### Finding the strain along [110] under uniaxial stress that gives Ba3SrTe4 (Pm-3m) a chosen transverse strain

My aim was to find the strain along [110] under uniaxial stress for which the transverse strain of Ba3SrTe4 (Pm-3m) comes to -0.32 % with an accuracy of 0.06 %. I did this with MACE-MPA-0 in MACE. My calculations are limited to the settings -2, -1, +1 and +2 %.

For a starting point I chose -1 %. This gave 0.28 %.
Because a crystal that is stretched in one direction usually shrinks across it, and my value was too high, I tried +2 % next and obtained -0.56 %.
Using the last two runs for a linear estimate, I expected the target at roughly +1.1 %. At +1 %, the closest setting I had, the result was -0.28 %.
The result is within the tolerance, which ended the search after three runs.